## Finding the share of Si replaced by Sn that gives Si5GeC4 (I-4) a specified shear modulus

The task is to find the share of Si replaced by Sn at which the shear modulus of Si5GeC4 (I-4) reaches 66 GPa, within 2 GPa. This is answered by calculations with PET-OMat-S+D3(BJ) in UPET. The settings for which runs can be made are limited to 40, 60, 80 and 100 %. Values between or beyond these cannot be calculated.

A first run is made at 40 %. It gives 101 GPa. The first run, at the extreme setting, gave a value that was too high, which leaves only one direction open. The run at 80 % comes next and yields 77 GPa. The straight line through the two most recent results meets the target at roughly 98 %. At 100 %, the nearest setting available, the result is 67 GPa. The target is thus met within the tolerance, and the search concludes after three runs.

The following table records each of the runs described above, in the order in which they were made.

| share replaced (%) | shear modulus (GPa) |
|---|---|
| 40 | 101 |
| 80 | 77 |
| 100 | 67 |